Biaxial strain in the (0001) plane needed for a chosen maximum zone-centre phonon frequency without LO shift in VN (NiAs type)

The question is which biaxial strain in the (0001) plane gives VN (NiAs type) a maximum zone-centre phonon frequency without LO shift of 647 cm⁻¹, within 2 cm⁻¹. It was answered by calculations with PBEsol in VASP 6.6.1. Bear in mind that we can only look at -3, -2, -1 and 0 %, since those are the settings for which runs can be done here.

The first run, at 0 %, gives 636 cm⁻¹. The first run sat at one end of the available settings and its value came out too low. That leaves only the settings on one side, so the next run uses −2 %, which gives 657 cm⁻¹.

From the last two runs, a linear estimate places the target at about −1.0 %. At −1 %, the closest available setting, the result is 646 cm⁻¹. That meets the target within the tolerance, which ends the search after three runs.